A target electronic permittivity among crystals of space group C2/m that contain oxygen

The goal is to find, among 12 crystals of space group C2/m that contain oxygen, a crystal with an electronic permittivity of 4.08. A deviation of 0.09 is accepted. The electronic permittivity of each candidate is computed separately with PBEsol in Quantum ESPRESSO. The minimum direct gap of each candidate is known from earlier calculations. The values are listed below.

```
candidate  minimum direct gap (eV)
V2ZnO6                        2.24
Na2CO3                        3.98
Zr2HfSiO8                     2.57
Sc2Ti2O7                      3.84
Ga2O3                         2.26
Li5SbO5                       3.36
Ba2TaBiO6                     2.49
KTlO                          1.73
MgV2O6                        2.71
Si3SnO8                       3.32
Cd2As2O7                      1.98
LiGaSiO4                      3.56
```

Among crystals of space group C2/m that contain oxygen, a larger minimum direct gap mostly goes with a lower electronic permittivity. The search uses this rule to choose the next candidate.

We start with Si3SnO8. The calculation gives 3.77.

Too low, so we move to a smaller minimum direct gap. The candidate is MgV2O6, at 2.71 eV. The calculation yields 4.11.

This crystal meets the requirement. The search ends after two runs.